Screening indium-doped crystals that contain oxygen for a target change in volume per atom

This search looked for a crystal among 10 indium-doped crystals that contain oxygen whose change in volume per atom was 3.86 % to within 0.10 %. Each candidate was calculated separately with r2SCAN in VASP. Earlier calculations had already given distance to the site's neighbours for every candidate. These values are listed below.

| candidate | crystal structure | defect | mean distance to neighbours (Å) |
|---|---|---|---|
| Mg3Zn2CdO6 | P3m1 | In-doped, cell of 36 atoms | 2.11 |
| NaLiGeTeO6 | R3 | In-doped, cell of 40 atoms | 2.14 |
| TiCd2SnO6 | R3 | In-doped, cell of 40 atoms | 2.23 |
| ZnSiO3 | R-3 | In-doped, cell of 40 atoms | 2.11 |
| ZrHfGe2O8 | I-4 | In-doped, cell of 24 atoms | 2.03 |
| ZrTiPb2O6 | P4mm | In-doped, cell of 30 atoms | 2.30 |
| Na2CdSiO4 | C222_1 | In-doped, cell of 32 atoms | 2.04 |
| SiGeSn2O8 | Cmmm | In-doped, cell of 24 atoms | 2.11 |
| MgZn2O3 | R3 | In-doped, cell of 24 atoms | 2.12 |
| Ba2TiSnO6 | Fm-3m | In-doped, cell of 40 atoms | 2.16 |

Earlier results for indium-doped crystals that contain oxygen showed that those with a larger distance to the site's neighbours mostly had a smaller change in volume per atom. This guided the choice of candidates.

1. In-doped TiCd2SnO6 was calculated first and gave 0.09 %.
2. The result was below the target, so the next candidate had a smaller distance to the site's neighbours. This was In-doped ZrHfGe2O8 (2.03 Å), which gave 3.95 %.

This crystal met the tolerance, and the search ended with it. In total, two runs were made.